The aim is to find the biaxial strain in the (10-10) plane at which MnFe2 (CdI2 type) attains an in-plane stress of 2.757 GPa, to within 0.600 GPa. Calculations with PBE in VASP provide the answer. Only the settings -1.5, -0.75, +0.75 and +1.5 % enter the calculations, so the answer must come from among them.

Starting at +1.5 %, we find 5.592 GPa.

The current result is too high, and more stretching needs more tensile stress. The next run therefore uses +0.75 % and yields 2.928 GPa.

This is within the tolerance of the target value, so the search ends.